**Selecting among titanium-doped crystals that contain phosphorus by substitution energy**

This part of the data set looks for a crystal among 8 titanium-doped crystals that contain phosphorus whose substitution energy is -0.44 eV, to within 0.03 eV. Candidates are calculated one after the other with PBEsol in the unnamed code.

For each candidate, the distance to the site's neighbours is already available from earlier calculations and is collected in the table that follows.

```
candidate,crystal structure,defect,mean distance to neighbours (Å)
CdGeP2,I-42d,"Ti-doped, cell of 32 atoms",2.43
GaIn3P4,Cm,"Ti-doped, cell of 32 atoms",2.40
Hf4BiAsP2,P-6m2,"Ti-doped, cell of 32 atoms",2.45
CdSiP2,I-42d,"Ti-doped, cell of 40 atoms",2.44
GaP,wurtzite,"Ti-doped, cell of 36 atoms",2.39
Ta2NbP3,Amm2,"Ti-doped, cell of 30 atoms",2.50
MoP2,Cmc2_1,"Ti-doped, cell of 36 atoms",2.49
Al6GaP7,Cm,"Ti-doped, cell of 42 atoms",2.41
```

The choice of candidates followed a trend seen in earlier results for titanium-doped crystals that contain phosphorus, where a larger distance to the site's neighbours mostly comes with a lower substitution energy. The search starts with Ti-doped GaIn3P4, whose substitution energy comes out at 0.01 eV. That result is too high, so the next candidate is a crystal with a larger distance to the site's neighbours: Ti-doped CdSiP2, whose distance to the site's neighbours is 2.44 Å. It gives 0.17 eV. With Ti-doped CdSiP2, the result moved the wrong way despite the rule of thumb, so other factors besides the distance to the site's neighbours play a part. The search is continued. Being above the target, this calls for a larger distance to the site's neighbours. The next candidate is therefore Ti-doped MoP2, whose distance to the site's neighbours of 2.49 Å leads to -0.46 eV. That result matches the target of -0.44 eV, so this crystal is the one that was sought.